I looked for the share of Ag replaced by Cu at which the density of Ag (fcc) reaches 9.7 g/cm³, within 0.1 g/cm³, by calculating it with PBEsol in the unnamed plane-wave code. Only 0, 25, 62.5, 75 and 100 % can be used as settings.

Starting at 100 %, I obtain 9.3 g/cm³. The value from the first run, taken at an end of the range, was too low. The settings left to try all lie on the same side of it. Of these, 75 % is next, with a result of 9.7 g/cm³. That is close enough to the target of 9.7 g/cm³, and no further runs were needed.